For Mg2ZnCdO4 (P4mm), the thickness of a film with (110) faces giving a band gap of 1.477 eV within 0.020 eV is sought through PBEsol calculations in VASP 6.6.1. Runs are available at 4.4, 6.6, 8.8 and 11 Å and at no intermediate values.

A first calculation at 11 Å returns 1.057 eV. Starting from the outermost setting produced a result that was too low. This leaves one side of the range, and 6.6 Å is tried next, giving 1.330 eV.

Still short of the target after a step in the right direction, the search continues at 4.4 Å, yielding 1.475 eV. The result agrees with the target of 1.477 eV within the tolerance, and the search is complete.